The question was what biaxial strain in the (10-10) plane brings the isotopically pure lattice thermal conductivity at 300 K of MgCO3 (R-3c) to 16.8 W/(m K), give or take 0.2 W/(m K). I searched for the answer with PBEsol in VASP. I can't choose the setting freely. The runs can be done at -0.8, 0, +0.8 and +1.6 % and at no other values.

I began with -0.8 %, which gave 17.2 W/(m K).

The value from my first run was too high, and that run had used the last setting available in that direction. That left one side only, so I tried +0.8 % and got 14.9 W/(m K).

Since the runs at -0.8 % and +0.8 % bracket the target, I went to 0 % in between and got 16.2 W/(m K).

I could not find a setting within the tolerance. The target, 16.8 W/(m K), lies between what I got for -0.8 % and for 0 %, which are next to each other in the list. -0.8 % is closer, with 17.2 W/(m K), and linear interpolation suggests the target would be reached near -0.48 %.